One candidate at a time, the lattice parameter b of 9 crystals of space group Aea2 is calculated with rev-vdW-DF2 in VASP until one comes to 6.469 Å within 0.040 Å.

Listed below is the mean atomic mass of each candidate, known beforehand.

```
candidate  mean atomic mass (u)
TeO2                         53
SCl                          34
SBr                          56
SeI                         103
TeI                         127
SeBr                         79
SI                           79
SO2                          21
SeO2                         37
```

Earlier results suggest that, within crystals of space group Aea2, the lattice parameter b is mostly larger where the mean atomic mass is higher. This informs the next choice.

The search starts with SI, which gives 6.692 Å.

As the value is above the target, SBr is chosen next for its lower mean atomic mass of 56 u. It yields 6.461 Å.

The search ends with this crystal, which meets the target after two runs.